The aim was to find which of 9 crystals that contain indium has a minimum direct gap of 1.54 eV, within 0.08 eV. Candidates were calculated one after another using HSE06+D4 in the unnamed code. The crystal structures had been relaxed beforehand with a different method, PBEsol. The table below gives the known mean atomic mass for each candidate.

| candidate | structure | mean atomic mass (u) |
|---|---|---|
| Ga3In4As7 | R3m | 85.2 |
| Ga2In2AsP3 | Cm | 67.1 |
| Ga3In2N5 | R3m | 50.9 |
| Al2In4Sb3P3 | Cm | 81.0 |
| GaInO3 | Cm | 46.5 |
| Al2In4As3P3 | Cm | 69.2 |
| GaIn2As2P | Cm | 80.0 |
| InAgO2 | R-3m | 63.7 |
| In2CS | P3m1 | 68.4 |

For crystals that contain indium, earlier results indicate that the minimum direct gap is mostly smaller where the mean atomic mass is higher. The choice of candidates follows this trend.

We started with Ga3In4As7, which gave 0.48 eV. With the result below the target, we turned to Al2In4As3P3, whose mean atomic mass of 69.2 u is lower. It yielded 1.56 eV. The target was reached with Al2In4As3P3, at 1.56 eV.